The question here is at which shear strain between [001] and [010] the band gap of Si3Sn2 (C2/m) reaches 0.62 eV, within 0.01 eV. We answer it with calculations using HSE06@PBE in GPAW. Before these calculations, all structures had been relaxed with r2SCAN. Results can be looked up for the settings 0, +1.2, +2.4 and +3.6 %, but not for any intermediate setting.

Starting at 0 %, we obtain 0.73 eV. With the first run at the edge of the range and its value too high, there is just one direction left. We continue with +1.2 % and obtain 0.71 eV. The value moved toward the target, though not far enough. A run further on, at +3.6 %, gives 0.62 eV. This is within the tolerance, so the search stops here.